The aim is to find the strain along [0001] under uniaxial stress that gives Y2Te2O (P-6m2) a volume per atom of 28.414 Å³, to within 0.040 Å³. We run calculations with PBE in CP2K to find it. Only the following settings are possible for the runs: -2, -1, 0, +1 and +2 %.

We begin with a run at 0 %. It gives 27.971 Å³.

The value so far is too low. We know that stretching a crystal usually gives it more volume. So the next run used +2 %. It gave 28.398 Å³. This result is within the tolerance. The search took two runs in total.